Using MACE with MACE-MPA-0+D3(BJ), I determine which of 15 crystals of space group Cm has a bulk modulus of 149 GPa, to within 5 GPa, by calculating one candidate after another. From earlier calculations I already have the mean nearest-neighbour distance for every candidate:

| candidate | mean nearest-neighbour distance (Å) |
|---|---|
| Cd4HgTe5 | 2.833 |
| HfIn4Si2GeO14 | 1.805 |
| Al3Ga2Sb2As3 | 2.492 |
| In3BiTe5Se | 2.913 |
| Zr2Se3S | 2.618 |
| GaIn3Se4 | 2.594 |
| ScGa2InO6 | 1.950 |
| Cd4HgS5 | 2.544 |
| Ba2SrTi3O9 | 2.060 |
| Sc2SiGeO7 | 1.757 |
| Y2Sc3GaN6 | 2.210 |
| Cd3HgBr3Cl5 | 2.700 |
| Hf2Sn2Se3S5 | 2.588 |
| Cd4HgSe5 | 2.660 |
| Ga3InO6 | 1.888 |

For crystals of space group Cm, earlier results show the mean nearest-neighbour distance and the bulk modulus mostly moving in opposite directions: a larger mean nearest-neighbour distance, a lower bulk modulus. I choose the candidates with this in mind.

Run 1: Ba2SrTi3O9, with a bulk modulus of 127 GPa. The value is below the target. I move to Ga3InO6, whose mean nearest-neighbour distance is smaller (1.888 Å), and obtain 87 GPa. For Ga3InO6, the value went the wrong way, contrary to the rule of thumb, so the mean nearest-neighbour distance does not decide everything. I go on. With the result below the target, I go to a smaller mean nearest-neighbour distance and calculate Sc2SiGeO7 (1.757 Å). It gives 148 GPa. That matches the target of 149 GPa within the tolerance, and I stop after three runs.